A search through crystals that contain zirconium for a given formation energy

We search 10 crystals that contain zirconium for a formation energy of -0.2562 eV/atom, within 0.0500 eV/atom. Each candidate needs its own calculation. These use PET-OMat-S in UPET. Earlier calculations give the volume per atom of every candidate. These values are listed below.

| candidate | structure | volume per atom (Å³) |
|---|---|---|
| ZrNb3Si4 | Pmm2 | 16.65 |
| ZrWMoC2 | R3m | 12.90 |
| Zr2MnAl | Heusler | 17.86 |
| ZrWC2 | P4/mmm | 11.56 |
| ZrTaNbGa9 | Cm | 16.55 |
| ZrNiP2 | P4/nmm | 14.53 |
| ZrTi2CN2 | I4mm | 10.79 |
| Zr4CN3 | Pm-3m | 12.36 |
| Zr3VN | Cmcm | 17.14 |
| Zr3CN2 | P6_3/mmc | 12.47 |

Among crystals that contain zirconium, a larger volume per atom mostly goes with a higher formation energy. This is known from earlier results. It guides the choice of candidates. The first candidate is ZrTi2CN2. Its formation energy comes out as -1.4821 eV/atom. The last result is too low. We therefore try ZrTaNbGa9, whose volume per atom of 16.55 Å³ is larger. This gives -0.3020 eV/atom. The tolerance is met. We have found the crystal we were looking for.